To find which of 11 crystals that contain niobium reaches a density of 9.19 g/cm³ within 0.20 g/cm³, we ran SevenNet-0 calculations in SevenNet, one candidate at a time. The candidates and their already known mean atomic masses were as follows.

| candidate | mean atomic mass (u) |
|---|---|
| Sr2NbSnO6 (P4/mmm) | 48 |
| TaNbC2 (P-6) | 74 |
| Li3TaNb2O9 (Cmmm) | 35 |
| HfNb3O8 (Pmmm) | 49 |
| NbCo2Ni (P4/mmm) | 67 |
| NbW2 (I4/mmm) | 154 |
| Mg2ScNbO6 (P4/mmm) | 28 |
| HfNbO4 (Pc) | 56 |
| TiNbO4 (R-3m) | 34 |
| Nb2GaC (P6_3/mmc) | 67 |
| K3TaNb2O9 (Cm) | 42 |

The choice followed earlier results for crystals that contain niobium, in which a higher mean atomic mass was mostly accompanied by a higher density. A first calculation for Mg2ScNbO6 gave 3.66 g/cm³. This was too low, so a crystal with a higher mean atomic mass came next: TaNbC2, whose mean atomic mass is 74 u. It gave 10.09 g/cm³. Too high. The next candidate, NbCo2Ni, had a lower mean atomic mass of 67 u and came out at 9.11 g/cm³. This crystal met 9.19 g/cm³, which ended the search after three runs.